Finding the strain along [111] under uniaxial stress that gives LaAlO3 (cubic perovskite) a chosen mean nearest-neighbour distance

At which strain along [111] under uniaxial stress does the mean nearest-neighbour distance of LaAlO3 (cubic perovskite) reach 2.0145 Å, within 0.0010 Å? Calculations with PBEsol in VASP 6.6.1 answer this. The possible settings are -4.5, -3, -1.5 and 0 %. Values between them were not calculated.

At 0 %, the first result is 2.0418 Å.

The result so far was too high. Since stretching a crystal usually moves its atoms apart, the next run used -3 %. It gave 2.0237 Å.

By a linear estimate, the target lies at about -4.5 %. The run is made at -4.5 %, the nearest possible setting. It yields 2.0152 Å.

This is close enough to the target. The search took three runs in all.

All runs are given in the following table. They appear in the order in which they were made.

```
strain (%)  mean nearest-neighbour distance (Å)
0                                        2.0418
-3                                       2.0237
-4.5                                     2.0152
```